The question was which of 13 crystals of space group P4/mmm that contain carbon had an elastic constant C44 of 84.6 GPa, within 6.0 GPa. It was answered by MACE-MPA-0 calculations in MACE 0.3.16, one candidate after another. For each candidate, the formation energy from earlier calculations is given here.

| candidate | formation energy (eV/atom) |
|---|---|
| TiCdCo6C2 | -0.0778 |
| HfTaC2 | -0.8714 |
| TiTaC2 | -0.8211 |
| YMn2Ge2C | -0.4100 |
| MgNbC2 | 0.1130 |
| TiZnCo6C2 | -0.1427 |
| LiTiCo6C2 | -0.1252 |
| Mn2FeSnC | -0.0441 |
| Cr2FeSnC | 0.0434 |
| TaMoC2 | -0.2459 |
| Al2Fe6C | -0.2004 |
| ZrTaPC | -0.5450 |
| ZrTaC2 | -0.7819 |

For crystals of space group P4/mmm that contain carbon, earlier results indicated that the elastic constant C44 is mostly lower where the formation energy is higher. This was used to pick candidates. The first calculation, for MgNbC2, gave an elastic constant C44 of 74.7 GPa. The result was below the target, and the next candidate was chosen with a lower formation energy. This was Cr2FeSnC (0.0434 eV/atom), which gave 85.0 GPa. The search ended here, since this crystal was the one being looked for.